I search for the biaxial strain in the (111) plane at which the volume per atom of Cu3Pt (Cu3Au type) comes to 12.42 Å³, accepting a deviation of 0.02 Å³. Each run is a PBEsol calculation in Quantum ESPRESSO 7.5. Only the following settings can be computed: -0.75, 0, +0.75 and +1.5 %.

The first run, at 0 %, gives 12.30 Å³. With the value too low, I use the fact that stretching a crystal usually gives it more volume and pick +0.75 % next. This gives 12.37 Å³.

A linear estimate from the last two runs puts the target at about +1.29 %. I use the nearest setting, +1.5 %, and obtain 12.49 Å³. The target of 12.42 Å³ lies between the results for +0.75 % and +1.5 %, which are neighbouring settings, but neither result is within the tolerance. The closest is +0.75 %, with 12.37 Å³. A straight line between the two results reaches the target at about +1.06 %.